We look for the biaxial strain in the (0001) plane at which the mean nearest-neighbour distance of CaZnCdS3 (P3m1) reaches 2.4704 Å within 0.0010 Å, and answer this with vdW-DF-C09 calculations in SIESTA 5.4.2. Calculations are possible at -2, -1, 0, +1 and +2 % and at no intermediate or further settings.

The first run, at +2 %, gives 2.4764 Å. So far the result is too high, and stretching a crystal usually moves its atoms apart. The search therefore continues with +1 % and obtains 2.4708 Å. With this value inside the tolerance, no further run is needed.